Which of 10 films with (11-20) faces has an ionisation energy of 5.14 eV, within 0.04 eV? Candidates are calculated one at a time with PBEsol+D3(BJ) in GPAW. Relaxation of the structures was done separately, with r2SCAN, ahead of these runs.

Previous calculations give these band gaps for the candidates.

```json
[
  {"candidate": "CdHgSeS(11-20)", "crystal structure": "P3m1", "film": "8.5 Å", "band gap (eV)": 1.23},
  {"candidate": "Zn3SeS2(11-20)", "crystal structure": "P3m1", "film": "7.7 Å", "band gap (eV)": 2.22},
  {"candidate": "AlInSbP(11-20)", "crystal structure": "R3m", "film": "10.7 Å", "band gap (eV)": 0.83},
  {"candidate": "GaInSbP(11-20)", "crystal structure": "P3m1", "film": "4.2 Å", "band gap (eV)": 1.38},
  {"candidate": "InAs(11-20)", "crystal structure": "wurtzite", "film": "6.4 Å", "band gap (eV)": 1.04},
  {"candidate": "Ge3Sn(11-20)", "crystal structure": "P3m1", "film": "8.3 Å, H-capped", "band gap (eV)": 1.10},
  {"candidate": "ZnCdSe2(11-20)", "crystal structure": "P3m1", "film": "6.2 Å", "band gap (eV)": 1.89},
  {"candidate": "MgHg2S3(11-20)", "crystal structure": "P3m1", "film": "4.1 Å", "band gap (eV)": 1.93},
  {"candidate": "MgHg2Te2S(11-20)", "crystal structure": "P3m1", "film": "6.7 Å", "band gap (eV)": 1.11},
  {"candidate": "ZnBeCdSe3(11-20)", "crystal structure": "P3m1", "film": "7.9 Å", "band gap (eV)": 1.92}
]
```

Previous data on films with (11-20) faces link a larger band gap to a higher ionisation energy in most cases, and that steers which candidate comes next.

ZnCdSe2(11-20) is calculated first and gives 5.87 eV. Too high. Next is InAs(11-20), which has a smaller band gap (1.04 eV), giving 5.26 eV. The two most recent results, joined by a straight line, point to a band gap of roughly 0.87 eV. AlInSbP(11-20), with 0.83 eV, is the nearest remaining candidate, and its calculation gave 4.94 eV. Search closed without a result. The target was 5.14 eV, and from the completed runs and the search rule the band gap needed falls between 0.83 eV and 1.04 eV. For the candidates still untried, every band gap lies outside that range. InAs(11-20)'s result of 5.26 eV came closest.